Among 10 crystals that contain boron, we look for a density of 4.6 g/cm³ within 0.1 g/cm³, calculating one candidate after another with LDA in CP2K 2026.2.

We start from the mean atomic mass of each candidate, already available and shown below.

| candidate | structure | mean atomic mass (u) |
|---|---|---|
| AlBN2 | Pm | 16 |
| AlB5N6 | Amm2 | 14 |
| YScBN3 | I4mm | 31 |
| AlB3P4 | Imm2 | 23 |
| AlB3As2N6 | P3m1 | 24 |
| B3PN2 | Imm2 | 15 |
| Y6GaPbB2 | P4/mmm | 83 |
| Cr3B4 | Immm | 28 |
| Al2GaBN4 | Pm | 24 |
| AlB4PN4 | Cm | 16 |

Candidates are chosen using a trend seen in earlier results for crystals that contain boron. Those with a higher mean atomic mass mostly show a higher density.

The first candidate is B3PN2, and its density comes out as 3.4 g/cm³.

This is too low, so the next candidate has a higher mean atomic mass: YScBN3, with 31 u. It gives 4.6 g/cm³.

This crystal falls within the tolerance and is therefore the match. The search took two runs.